I look among 9 crystals that contain manganese for one with a degree of spin polarisation near the Fermi level of 17.39 %, to within 2.00 %. Each candidate is calculated in turn with PBE+D2 in Quantum ESPRESSO 7.5. The geometries come from an earlier relaxation with PBE.

For all candidates the mean atomic mass is known beforehand, as listed here:

```
candidate,structure,mean atomic mass (u)
MnCo7,Cmm2,58.4
MnSi,P2_13,41.5
MnNi2Sb,Heusler,73.5
MnPd2Sb,Heusler,97.4
MnSi,zinc blende,41.5
CaMnSi,P4/nmm,41.0
Ti2MnFe,P4/mmm,51.6
LiMnC2O6,R32,18.2
MnCoNiPd,Pmmm,69.7
```

In earlier results for crystals that contain manganese, mean atomic masses and degrees of spin polarisation near the Fermi level mostly move in opposite directions, a higher mean atomic mass with a lower degree of spin polarisation near the Fermi level. That guides which candidate I try.

I start with LiMnC2O6: 100.00 %. Too high, so next a crystal with a higher mean atomic mass: MnPd2Sb, at 97.4 u. It gives 16.44 %. MnPd2Sb meets the target with 16.44 %, after two runs.